**Search over share of Zr replaced by Sn for a wanted band gap of Zr3GeO8 (I-42m)**

At which share of Zr replaced by Sn does the band gap of Zr3GeO8 (I-42m) come to 3.2 eV, within 0.1 eV? Calculations with r2SCAN, run in GPAW, are used to settle this. Before these calculations, the crystal structures had been relaxed with a different method, PBEsol. Calculations are limited to a fixed set of settings, namely 0, 33.3, 66.7 and 100 %.

The first run, at 0 %, gives 4.7 eV. With the starting setting at the edge of what is available and its result above the target, the search can only proceed in one direction. It moves to 33.3 %, where the calculation returns 3.2 eV. The value is close enough to the target, and the workflow ends the search at this point.